# Work function of films that contain germanium: search for a target value

This search looked among 11 films that contain germanium for one with a work function of 4.7 eV, within 0.1 eV, calculating one candidate after another with PBE in CP2K 2026.2. Values of the mean nearest-neighbour distance from earlier calculations are given below for all candidates.

```
candidate      crystal structure                              film  mean nearest-neighbour distance (Å)
WSiGe(001)                     –            8 Å, Ge at the surface                                2.640
NiPtGe2(100)              Pmn2_1                             7.2 Å                                2.423
RhGe(11-20)             wurtzite                             7.4 Å                                2.400
CaSiGe(11-20)                R3m                             5.9 Å                                2.641
NbGe2(001)                I4/mmm                             8.5 Å                                2.666
Ge3F(0001)                     –  10 Å, H-capped, F at the surface                                2.122
TiGe2(001)                  Fddd                            10.9 Å                                2.646
TiTaSiGe(100)             Pmn2_1                             3.5 Å                                2.579
GaAuGe(111)                    –            7 Å, Ge at the surface                                2.656
RuGe(001)                  P2_13                             4.8 Å                                2.425
Ti2Al3Ge(001)                  –           12 Å, Ge at the surface                                2.727
```

Previous results for films that contain germanium indicated that the work function mostly fell as the mean nearest-neighbour distance rose, those with a larger mean nearest-neighbour distance having a smaller work function. The search followed this.

First, CaSiGe(11-20) was calculated: 3.7 eV. Being too low, the result pointed to a smaller mean nearest-neighbour distance. RuGe(001) (2.425 Å) was calculated next and gave 4.8 eV. This one fell within the tolerance and was taken as the result of the search for 4.7 eV.